## Finding a match in lattice parameter a among crystals with the cubic perovskite structure

The question is which of 11 crystals with the cubic perovskite structure has a lattice parameter a of 4.0122 Å, within 0.0100 Å. I calculated the lattice parameter a with MACE-MPA-0 in MACE 0.3.16, one candidate at a time. The table lists the mean atomic mass of each candidate, which was known beforehand:

| candidate | mean atomic mass (u) |
|---|---|
| SrGeO3 | 42 |
| MgTiO3 | 24 |
| CaOsS3 | 65 |
| MgPbO3 | 56 |
| RbTaO3 | 63 |
| PbGeO3 | 66 |
| CaNbO3 | 36 |
| ScAgO3 | 40 |
| CaVO3 | 28 |
| TaPbO3 | 87 |
| CaTaO3 | 54 |

What helps here is that, in earlier results for crystals with the cubic perovskite structure, a higher mean atomic mass has mostly come with a larger lattice parameter a. So the mean atomic mass can guide which one to check. SrGeO3 comes first, at 3.8538 Å. That's below the target. Next is CaTaO3, whose mean atomic mass is higher at 54 u, and it gives 4.0204 Å. This one meets the target of 4.0122 Å, so the search ends here after two runs.